# Si3GeC2 (Cm): finding the biaxial strain in the (001) plane for a given mean nearest-neighbour distance

The mean nearest-neighbour distance of Si3GeC2 (Cm) is to be brought to 1.9685 Å, within 0.0006 Å, by choosing the biaxial strain in the (001) plane. Each run is a PBEsol calculation in GPAW. The available settings are -2.4, -1.6, -0.8 and 0 %. Runs cannot be performed anywhere else.

The first run, at 0 %, gives 1.9802 Å. So far the result is too high, and stretching a crystal usually moves its atoms apart. This points to -0.8 %, where we obtain 1.9748 Å.

Linearly, the target would lie at about -1.73 %. The closest setting available is -1.6 %. It gives 1.9714 Å. A straight line through the two latest results meets the target near -2.28 %, so the next run is at -2.4 %: 1.9683 Å. This falls within the tolerance, which ends the search.